**Finding the pressure at which Mg2ZnCdO4 (R3m) attains a chosen density**

The aim here is to find at which pressure the density of Mg2ZnCdO4 (R3m) comes to 5.627 g/cm³, within 0.010 g/cm³. I answer this with PET-OMat-S calculations in UPET 0.3.1. Calculations can be carried out only at the following settings: 0, 1.5, 3 and 4.5 GPa.

The initial calculation at 0 GPa resulted in 5.600 g/cm³.

The value obtained so far was too low. Since pressure raises the density, I chose 1.5 GPa as the next setting, which gave 5.657 g/cm³.

Neither 0 GPa nor 1.5 GPa brought the result within the tolerance, although these adjacent settings bracket the target of 5.627 g/cm³. The best of the two is 0 GPa, at 5.600 g/cm³. By linear interpolation, the target would be met at approximately 0.7 GPa.